## Searching among crystals of space group I-4 for a chosen band gap

Among 12 crystals of space group I-4, I looked for one with a band gap of 1.5 eV within 0.2 eV, calculating the band gap with LDA in ABINIT for one candidate at a time.

Table 1 lists the volume per atom of each candidate, taken from earlier calculations.

| candidate | volume per atom (Å³) |
|---|---|
| BPO4 | 10.241 |
| ZnIn2Te4 | 31.595 |
| SrMo2PbO8 | 13.895 |
| BNO4 | 7.743 |
| CaMo2PbO8 | 13.139 |
| SrW2PbO8 | 13.938 |
| AlGaCdS4 | 21.247 |
| Ba2WMoO8 | 15.767 |
| BAsO4 | 11.061 |
| ZnAlInSe4 | 23.988 |
| Al2CdS4 | 21.273 |
| ZnGaInTe4 | 30.012 |

For crystals of space group I-4, previous results indicate that the band gap is mostly smaller when the volume per atom is larger. This guided my selection.

The first candidate was ZnGaInTe4, for which I obtained a band gap of 0.9 eV.

The result lies below the target, which calls for a smaller volume per atom. I took ZnAlInSe4, at 23.988 Å³, and its calculation gave 1.4 eV.

This matches the target of 1.5 eV within the tolerance, so the search ended here after two runs.